Which of the crystals that contain ruthenium has the entropy at 298 K I want?

I look for an entropy at 298 K of 33 J/(K·mol of atoms), within 1 J/(K·mol of atoms), among 11 crystals that contain ruthenium. The calculations are done with PBEsol in VASP 6.6.1, one crystal at a time.

The following table gives the mean atomic mass of the candidates, which is known beforehand.

```
candidate       structure  mean atomic mass (u)
Ru2P         antifluorite                  77.7
TaNb3Ru4Sb4         P-43m                 112.6
TaNbRu2Sb2          P-4m2                 119.9
Al4CoRu3            Im-3m                  58.8
Al3PtRhRu            P4mm                  80.0
LuRu2Si2           I4/mmm                  86.7
TiAlRhRu             P4mm                  69.7
TiRu6Mo            P4/mmm                  93.8
Ga3NiRu2            P-3m1                  78.3
Mg2RuH6             Fm-3m                  17.3
NbRuSi       half-Heusler                  74.0
```

For crystals that contain ruthenium, I know from earlier results that the entropy at 298 K mostly rises with the mean atomic mass. Where I need a higher entropy at 298 K, I pick a candidate whose mean atomic mass is higher.

The first candidate is Al4CoRu3. It gives 24 J/(K·mol of atoms). The result is too low. The next candidate should have a higher mean atomic mass, so I take TiRu6Mo, with 93.8 u, and obtain 33 J/(K·mol of atoms). The result lies within the tolerance of the target, which makes this the crystal I wanted.